Using pressure to steer LaSi (Pnma) toward a chosen lattice parameter a

The aim is to find the pressure at which LaSi (Pnma) has a lattice parameter a of 8.38 Å, to within 0.01 Å. The runs use PET-OMat-S in UPET. We can only run the calculations at 0, 1, 2, 3 and 4 GPa.

Run one is at 0 GPa. It gives 8.42 Å.

The value so far is too high. Since pressure usually shortens the lattice parameters, we move to 1 GPa, which gives 8.38 Å.

This meets the target of 8.38 Å within the tolerance. The search is complete.